We want to find the thickness of a hydrogen-capped film with (001) faces at which the band gap of Ge (diamond) reaches 1.82 eV, within 0.07 eV. To answer this, we run calculations with LDA in VASP. The crystal structures come from an earlier relaxation with PBE. Our runs are limited to the settings 4.3, 7.2, 10.1 and 13 Å.

We begin with a run at 10.1 Å, which gives 0.73 eV. The result falls short of the target. To find the direction, we need a second run, and at 7.2 Å it gives 1.17 eV. Since the last step brings us closer without reaching the target, we go on to 4.3 Å, which gives 1.85 eV. The search stops here, with three runs in total, because this value matches 1.82 eV closely enough.

To keep track of the steps, the table below sets out every run in the order in which it happens.

| thickness (Å) | band gap (eV) |
|---|---|
| 10.1 | 0.73 |
| 7.2 | 1.17 |
| 4.3 | 1.85 |